The mean nearest-neighbour distance of VWSe2S2 (P-6m2) should come to 2.422 Å, within 0.001 Å. The question is which biaxial strain in the (0001) plane achieves this. Runs with PBE+D3(BJ) in GPAW are used to find out. The search is limited to -3, -2, -1 and 0 %. Runs cannot be made at any other setting.

First run: at 0 %, the value is 2.441 Å.

So far the result is too high. Since stretching a crystal usually moves its atoms apart, the search moves to -1 %. That run gives 2.434 Å.

A linear estimate from the last two runs points to about -2.7 %. The closest setting that can be used is -3 %. The result there is 2.422 Å.

That is close enough to 2.422 Å. No further runs are needed.